**Search over strain along [111] under uniaxial stress for a chosen minimum direct gap of ZnS (zinc blende)**

Runs with G0W0@PBE in ABINIT are used to find the strain along [111] under uniaxial stress at which ZnS (zinc blende) reaches a minimum direct gap of 3.309 eV. A deviation of up to 0.008 eV is accepted. Before these calculations, all structures were relaxed with PBEsol. Calculations are available only at 0, +0.8, +1.6 and +2.4 %.

The starting point is +1.6 %. There the value is 3.248 eV. The value so far is below the target. The direction of change is not yet known. A second run at +2.4 % gives 3.199 eV. A linear estimate gives about +0.60 %. The run is made at +0.8 %, as close as the settings allow. The result is 3.293 eV. Further in the same direction lies 0 %. The run there gives 3.332 eV. The search ends without a match. The results for the adjacent settings 0 % and +0.8 % bracket the target of 3.309 eV. Both miss the tolerance. The nearer result is 3.293 eV, from +0.8 %. A straight line between them crosses the target at about +0.47 %.